# Biaxial strain in the (0001) plane and the volume per atom of Na3TaH6O7 (R3)

The biaxial strain in the (0001) plane required for Na3TaH6O7 (R3) to have a volume per atom of 10.584 Å³, within a tolerance of 0.020 Å³, is found through a series of PBE calculations in Quantum ESPRESSO 7.5. Calculations are available only at the settings 0, +0.8, +1.6 and +2.4 %.

Starting at 0 %, the calculation returns 10.323 Å³.

Physical reasoning fixes the next step. The present value is too low, and stretching a crystal usually gives it more volume, so the search continues with +0.8 %, giving 10.451 Å³.

A straight line through the last two runs reaches the target at about +1.63 %. The nearest available setting is +1.6 %, which gives 10.582 Å³.

With the result inside the tolerance, the search is complete after three runs.